Which share of Zn replaced by Mg brings the band gap of Zn2CdHgSe4 (Pmm2) to its target value

The question for this part of the work was at what share of Zn replaced by Mg the band gap of Zn2CdHgSe4 (Pmm2) comes to 1.21 eV, within 0.03 eV. We answered it with r2SCAN calculations in the unnamed code. Structural relaxation had already been carried out with PBE before these values were calculated. Only the settings 0, 25, 50, 75 and 100 % were available for runs, and no values between them have been computed.

At 25 %, the first calculation returned 0.86 eV. Since the value was below the target and one run alone gave no indication of direction, we tried 0 % next and obtained 0.70 eV. A straight line through the last two runs reaches the target at about 80 %. The nearest available setting is 75 %, and the run there gave 1.21 eV. Since this is within the tolerance, the search was complete.